**Screening crystals that contain hydrogen by minimum direct gap**

Target: a minimum direct gap of 5.2 eV, within 0.1 eV, among 10 crystals that contain hydrogen. Candidates were calculated one by one with AM05 in SIESTA. Before the calculations, the structures were relaxed using PBEsol. The candidates with their known mean atomic mass:

\begin{tabular}{lrr}
\hline
candidate & structure & mean atomic mass (u) \\
\hline
Na2ScH4ClO4 & P4/nmm & 16.2 \\
Li2TiZnH8 & P-1 & 11.3 \\
Na2InH4ClO4 & P4/nmm & 22.0 \\
Na2GaH4ClO4 & P4/nmm & 18.3 \\
Na2BH4ClO4 & P4/nmm & 13.4 \\
BaAlGaH2O3 & P-62c & 35.5 \\
LiAlH4 & P-43m & 6.3 \\
InHO2 & Pmn2\_1 & 37.0 \\
Sr3ReH7 & P6\_3/mmc & 41.5 \\
Na2AlH4ClO4 & P4/nmm & 14.7 \\
\hline
\end{tabular}

The choice is guided by earlier results for crystals that contain hydrogen: in these, a higher mean atomic mass usually comes with a smaller minimum direct gap. We began with Na2BH4ClO4, which gives 4.8 eV. Since the value falls short, we chose Li2TiZnH8, with a lower mean atomic mass of 11.3 u, and obtained 1.2 eV. Li2TiZnH8 does not follow the rule of thumb: its result lies further from the target, so the mean atomic mass alone is not enough. We continued. Since the value falls short, we chose LiAlH4, with a lower mean atomic mass of 6.3 u, and obtained 5.2 eV. That identifies the crystal sought, and no further candidates are needed.